**Finding the strain along [0001] under uniaxial stress that gives BaSi2 (CdI2 type) a chosen transverse strain**

For BaSi2 (CdI2 type), we look for the strain along [0001] under uniaxial stress that gives a transverse strain of -0.322 % (within 0.040 %). Calculations with WC in Quantum ESPRESSO 7.5 will tell us. The answer must come from the settings we can actually run. Those are -2.4, -1.2, +1.2 and +2.4 %, and only those.

Run one, at -1.2 %, gives 0.265 %. So far the value is too high. Since a crystal that is stretched in one direction usually shrinks across it, the search moves to +1.2 %. That run gives -0.237 %.

We moved toward the target but stopped short. The next run is at +2.4 %, further on. The result is -0.458 %. None of the settings gives a result within the tolerance. The target of -0.322 % is bracketed by the neighbours +1.2 % and +2.4 %. Of these, +1.2 % comes closest, with -0.237 %. If we join the two results by a straight line, the target sits at about +1.7 %.